Task: search 12 films with (100) faces for an ionisation energy of 7.468 eV within 0.200 eV, running PBE in CP2K for one candidate at a time. Structures: relaxed with r2SCAN before the calculations reported here. Below, band gap for each candidate, taken from earlier calculations.

```
candidate,crystal structure,film,band gap (eV)
Ag3PS4(100),Pmn2_1,3.8 Å,1.586
Mg4Zn3O7(100),C2/m,9.5 Å,1.608
AlGa2As3(100),Imm2,6.0 Å,0.327
Sc2GaN3(100),Cmc2_1,16.1 Å,1.172
Al2BAsP2(100),Imm2,3.7 Å,1.900
HfO2(100),C2/m,6.3 Å,3.122
HfSiO4(100),P-42_1m,9.0 Å,4.765
Al2O3(100),C2/m,17.4 Å,4.534
CsAuO(100),Cmcm,11.6 Å,1.186
SnO2(100),rutile,4.8 Å,1.794
Sr2MgWO6(100),I4/m,8.3 Å,1.880
GaInSb2(100),Pmn2_1,6.7 Å,0.333
```

Earlier results for films with (100) faces show that a larger band gap mostly goes with a higher ionisation energy. This guides the choice. First, Al2BAsP2(100). Its ionisation energy comes out as 5.726 eV. Too low, so the next pick has a larger band gap: HfO2(100), 3.122 eV, giving 5.593 eV. The result for HfO2(100) moved away from the target, against the rule of thumb, so band gap is not all that counts. The search goes on. Since the value is too low, HfSiO4(100) follows, its band gap being larger at 4.765 eV. It yields 7.339 eV. This is the crystal sought, found after three runs.